Biaxial strain in the (0001) plane as a control parameter for the volume per atom of Al4Se3S (P3m1)

At which biaxial strain in the (0001) plane does the volume per atom of Al4Se3S (P3m1) reach 23.03 Å³, within 0.02 Å³? This section answers the question with LDA calculations in VASP. Calculations are available only at -1.5, -1, -0.5 and 0 %.

The first run, at 0 %, gives 23.18 Å³. So far the value is too high. It is known that stretching a crystal usually gives it more volume. The next run accordingly used −0.5 % and obtained 23.02 Å³. The result is close enough to 23.03 Å³ to lie within the tolerance, so the search stops here.